Among 10 crystals of four elements, we want the one that reaches a minimum direct gap of 5.35 eV, within 0.06 eV. We compute the minimum direct gap with PBE0@PBE in GPAW, one crystal after another. The structures we start from come out of an earlier relaxation with PBEsol, not with the method used here.

We start with what we have, the mean atomic mass of every candidate:

```
candidate          mean atomic mass (u)
AlGaB2N4 (P-42m)                  21.79
Ga2In2SiO8 (C2/m)                 40.40
Hf2SiSnO8 (Immm)                  52.65
KLiH2S2 (P-4m2)                   18.70
LaYTa2O8 (P2)                     59.81
Al2Ga3Sb3As2 (Cm)                 77.83
LiZnPS4 (I-4)                     33.08
ZrSnPb2O6 (R3m)                   72.03
K2Hg3Ge2S8 (C2)                   72.11
BaLiTeF (P4/nmm)                  72.72
```

If we look at earlier results for crystals of four elements, a higher mean atomic mass mostly comes with a smaller minimum direct gap. We choose the next candidate with that in mind.

We begin with BaLiTeF and get 4.06 eV. Since we're below the target, we try Hf2SiSnO8, with its lower mean atomic mass of 52.65 u. It gives 4.67 eV. Fitting a straight line to the last two results, we land at a mean atomic mass of roughly 30.28 u. Among those left, LiZnPS4 is closest with 33.08 u, and it gives 5.02 eV. The result is below the target, so we go for a lower mean atomic mass. With AlGaB2N4, at 21.79 u, we get 5.31 eV. So this is the crystal we are looking for, and we stop after four runs.